### The biaxial strain in the plane normal to [001] at which GaP (zinc blende) reaches a chosen pressure

Problem: find the biaxial strain in the plane normal to [001] for which the pressure of GaP (zinc blende) is 3.31 GPa, within 0.10 GPa. Method: calculations with r2SCAN, carried out in the unnamed plane-wave code. We are restricted to runs at -3, -2.5, -2, -1.5, -1 and -0.5 %.

Starting at -1 %, we obtain 1.05 GPa.

It is known that stretching a crystal lowers the pressure in it. Since the value so far is too low, this points the search toward -2 %, and that setting gives 2.17 GPa.

From a straight line through the two latest points, the target should be near -3.02 %. At -3 %, the nearest possible setting, we get 3.36 GPa.

That result is close enough to 3.31 GPa, and the search stops after three runs.